# Searching crystals that contain fluorine for a wanted band gap

Here it is shown how one of 10 crystals that contain fluorine can be found with a band gap within 0.2 eV of 2.1 eV. Each calculation is made with r2SCAN+rVV10 in the unnamed code and covers a single candidate.

Before the search is started, the mean atomic mass is known for every candidate, as shown below.

| candidate | structure | mean atomic mass (u) |
|---|---|---|
| CdF2 | P6_3mc | 50 |
| SrMgF4 | Cmc2_1 | 31 |
| MnF2 | CdI2 type | 31 |
| CaMgF4 | R-3m | 23 |
| PbIF | P4/nmm | 118 |
| NaF | rock salt | 21 |
| ZnF2 | CdCl2 type | 34 |
| BaF2 | P6_3/mmc | 58 |
| PbF2 | fluorite | 82 |
| KMgF3 | cubic perovskite | 24 |

The choice of candidates can be guided by earlier results for crystals that contain fluorine. In those, the band gap was mostly smaller when the mean atomic mass was higher. The search is started with PbF2. Its band gap comes out as 4.9 eV. This result is too high, so a crystal with a higher mean atomic mass is chosen next: PbIF, whose mean atomic mass is 118 u. It gives 2.1 eV. The crystal that was sought has thus been found.